### Search among crystals that contain tellurium for a set volume per atom

Which of 10 crystals that contain tellurium has a volume per atom of 23.707 Å³, within 0.400 Å³? We calculate the volume per atom one candidate at a time with MACE-MPA-0 in MACE 0.3.16.

The mean atomic masses of the candidates, known in advance, are:

```
candidate    structure  mean atomic mass (u)
Mg2Hg2Te3Se       Pmm2                 113.9
Li2Ga2TeS3          C2                  47.1
CdSnPb4Te6       P-3m1                 152.1
Sc2TeO6            R-3                  34.8
MnTe         NiAs type                  91.3
YAgTe2         P-42_1m                 113.0
Cd2Pb2Te3Se       Pmmm                 137.6
PtTe2            Fd-3m                 150.1
Mg2TeSe            R3m                  63.8
Sr6TeCN2        P4/mmm                  69.3
```

The choice is guided by earlier results for crystals that contain tellurium: where the mean atomic mass is higher, the volume per atom is mostly larger as well.

1. The calculation for Sc2TeO6, the first candidate, yields a volume per atom of 15.141 Å³.
2. This is too low, so the next candidate has a higher mean atomic mass: MnTe, with 91.3 u. It gives 23.922 Å³.

This crystal falls within the tolerance and is therefore the match. The search took two runs.